At what strain along [010] under uniaxial stress does the volume per atom of Ge8Se7S (Pm) reach 23.34 Å³, within 0.01 Å³? We answer this with calculations using rev-vdW-DF2 in VASP. Only the following settings are available for runs: -2.4, -1.2, 0, +1.2 and +2.4 %.

A first calculation at 0 % yields 23.27 Å³. At this stage the value is too low. Physics helps with the next step: stretching a crystal usually gives it more volume. We therefore choose +1.2 %, which gives 23.31 Å³.

From a straight line through the last two points we estimate +2.1 %. The closest setting available is +2.4 %, giving 23.36 Å³. Between +1.2 % and +2.4 %, which are adjacent settings, the result crosses the target of 23.34 Å³. Neither of them is within the tolerance, however. Of the two, +2.4 % comes closest with 23.36 Å³. Drawing a straight line between the two results, we would expect the target at about +1.9 %.

The following table gathers each run mentioned above, arranged in the order in which it was made.

```
strain (%)  volume per atom (Å³)
0                          23.27
1.2                        23.31
2.4                        23.36
```